Tuning the mean nearest-neighbour distance of CoNi7Si3Ge (Pm) through the strain along [001] under uniaxial stress

Which strain along [001] under uniaxial stress gives CoNi7Si3Ge (Pm) a mean nearest-neighbour distance of 2.3189 Å? A result within 0.0004 Å counts as a hit. Runs are made with PET-OMat-S in UPET 0.3.1. The runs are limited to -1.2, 0, +1.2 and +2.4 %.

The first setting tried is 0 %. It yields 2.3248 Å. The last result was too high. The next step follows from the fact that stretching a crystal usually moves its atoms apart. We therefore try −1.2 %. The run gives 2.3190 Å. The result agrees with 2.3189 Å within the tolerance. The search ends after two runs.